**Finding the pressure that gives a target volume per atom for HfNiSi2 (Pmma)**

Target: volume per atom of HfNiSi2 (Pmma) equal to 13.84 Å³ within 0.10 Å³, varying pressure. Method PET-MAD-S 1.6, code UPET 0.3.1. Only 0, 3, 6 and 12 GPa can be run, and nothing in between.

At 0 GPa the result is 14.70 Å³.

The value so far is too high. Since pressure lowers the volume per atom, the next setting to try is 6 GPa, which gives 14.11 Å³.

The change was in the right direction but too small. A run at 12 GPa gives 13.61 Å³.

The search ends without a setting inside the tolerance. 13.84 Å³ lies between the results of the neighbouring settings 6 GPa and 12 GPa. Of the two, 12 GPa is closer, with 13.61 Å³. Drawing a straight line between both results gives about 9.2 GPa at the target.